This section follows a search for the strain along [100] under uniaxial stress that gives HfNbN2 (P4/mmm) a density of 10.988 g/cm³, within 0.005 g/cm³, the density being calculated with PET-OMat-S in UPET 0.3.1. The calculations, however, can be carried out only at the settings -1, 0, +1 and +2 %, and the answer must therefore be sought among these values.

At 0 %, the starting point, the result is 10.959 g/cm³. It is known that stretching a crystal usually lowers its density. With the current value too low, this fixes the side on which the search must continue, and the run with −1 % returned 10.991 g/cm³. That is close enough to 10.988 g/cm³, so no further run is needed.